## Search of films with (010) faces that contain oxygen for a given electron affinity

PBEsol calculations in GPAW 26.7.0, one candidate at a time, seek an electron affinity of 3.8 eV (within 0.2 eV) among 13 films with (010) faces that contain oxygen. All calculations use structures relaxed earlier with PBE. The table lists the band gap of each candidate, as obtained in earlier calculations.

```
candidate    crystal structure                   film  band gap (eV)
Au2O3(010)                Fdd2                 13.0 Å          0.198
RbAlO2(010)             Pna2_1                 11.9 Å          2.614
TiSnO4(010)               Cmmm                 10.1 Å          1.318
LiNO2(010)                Imm2                 12.9 Å          1.852
Ge2N2O(010)             Cmc2_1                  8.8 Å          1.600
NaNO2(010)                Imm2                 13.7 Å          1.910
Zr2WO6(010)                  –  8 Å, W at the surface          1.326
GeO2(010)                 Pbcn                  8.1 Å          1.248
HfO2(010)               P2_1/c                 10.4 Å          1.986
GeSnO4(010)             P2_1/c                  9.4 Å          1.472
HfTiO4(010)             P2_1/m                  3.6 Å          3.791
SiO2(010)               Pna2_1                 14.2 Å          4.045
HfSnO4(010)             P2_1/m                  3.5 Å          2.776
```

For films with (010) faces that contain oxygen, earlier results link a larger band gap mostly to a smaller electron affinity. The search uses this to choose candidates. Starting with TiSnO4(010) gives 5.9 eV. Since the value is too high, the search moves to a larger band gap: HfSnO4(010) (2.776 eV), giving 5.1 eV. Too high. Next is HfTiO4(010), whose band gap is larger at 3.791 eV, giving 4.1 eV. Too high, hence a larger band gap. SiO2(010), at 4.045 eV, gives 3.8 eV. The result is within the tolerance, and this crystal is the one sought.